Problem: find a crystal among 12 crystals that contain sulfur with a transverse speed of sound of 2.37 km/s, within 0.10 km/s. Method: calculate the transverse speed of sound with PBEsol in the unnamed code, candidate by candidate.

Earlier calculations give the mean nearest-neighbour distance of each candidate, as listed in the table below.

| candidate | mean nearest-neighbour distance (Å) |
|---|---|
| Sr2Sb2S3O2 (C2/m) | 2.32 |
| TeSO6 (R-3) | 1.70 |
| Mg4TeSe2S (P3m1) | 2.55 |
| AlGaAg2S4 (I-4) | 2.33 |
| MgCdHg3S5 (Imm2) | 2.51 |
| In4Se3S (Pm) | 2.61 |
| Al2S3 (R-3c) | 2.37 |
| Sc2CuAgS4 (I-42m) | 2.35 |
| Hg3TeSeS (P3m1) | 2.64 |
| MgMnCu4Si2S8 (Pm) | 2.21 |
| TaCu3SeS3 (R3m) | 2.32 |
| AlAgS2 (P3m1) | 2.40 |

In crystals that contain sulfur, as earlier results show, the transverse speed of sound is mostly lower where the mean nearest-neighbour distance is larger. This points to which candidate to take. Our first choice is MgCdHg3S5, and its transverse speed of sound is 1.65 km/s. Since the value is too low, we choose Sc2CuAgS4, whose mean nearest-neighbour distance is smaller, at 2.35 Å. Its result is 1.64 km/s. The result for Sc2CuAgS4 moved away from the target, against the rule of thumb, so the mean nearest-neighbour distance is not all that counts. The search continues. Since the value is too low, we choose MgMnCu4Si2S8, whose mean nearest-neighbour distance is smaller, at 2.21 Å. Its result is 2.79 km/s. This is too high, so the next candidate should have a larger mean nearest-neighbour distance: Sr2Sb2S3O2, with 2.32 Å. It gives 2.36 km/s. The search is therefore complete after four runs, and this crystal is the answer.